For Ti2TeS3 (P3m1), the biaxial strain in the (0001) plane is changed until the in-plane stress is 1.281 GPa, within 0.300 GPa. All runs are done with PBE+D3(BJ) in VASP 6.6.1. Only the values -2, -1, +1 and +2 % can be sampled in the calculations.

The starting point is +2 %. It gives 2.606 GPa. The value so far is too high. We know that more stretching needs more tensile stress. The next run therefore used +1 %. It gave 1.408 GPa. The result is within the tolerance, so the search stops. In total we made two runs.